The search covers 10 crystals of space group P2_1 and looks for a shear modulus of 56.87 GPa, allowing 2.00 GPa. Candidates are calculated singly with SevenNet-l3i5, using SevenNet 0.13.0.

For each candidate, the volume per atom is known from previous calculations. The values are as follows.

| candidate | volume per atom (Å³) |
|---|---|
| MnReGe2 | 14.532 |
| LuNbO4 | 11.993 |
| NiRuSiGe | 13.093 |
| YScAlN3 | 13.990 |
| NiRuGe2 | 13.966 |
| NiPdPt2Ge4 | 16.040 |
| NbAlO4 | 10.210 |
| TiSiN2O | 14.409 |
| SiGeP2O | 18.303 |
| CoIrSiGe | 13.414 |

The choice is guided by earlier results for crystals of space group P2_1, where the shear modulus is mostly lower when the volume per atom is larger.

The first candidate is SiGeP2O, whose shear modulus comes out as 21.07 GPa. This is too low, so the next candidate should have a smaller volume per atom. The choice is MnReGe2, whose volume per atom is 14.532 Å³, and it gives 57.03 GPa. This crystal satisfies the target within the tolerance, which ends the search after two runs.